### Tuning the density of YAlO3 (R-3c) through the biaxial strain in the (0001) plane

To find the biaxial strain in the (0001) plane at which YAlO3 (R-3c) attains a density of 5.44 g/cm³, within 0.02 g/cm³, we performed a series of PBE calculations with ABINIT. Since runs are possible only at -2, -1, 0, +1 and +2 %, the answer is restricted to these values.

Starting at 0 %, we obtain 5.27 g/cm³. It is known that stretching a crystal usually lowers its density. As the current result was too low, this pointed to -2 % as the next setting, and the run there gave 5.43 g/cm³. This is close enough to the target of 5.44 g/cm³ to fall within the tolerance, which ended the search.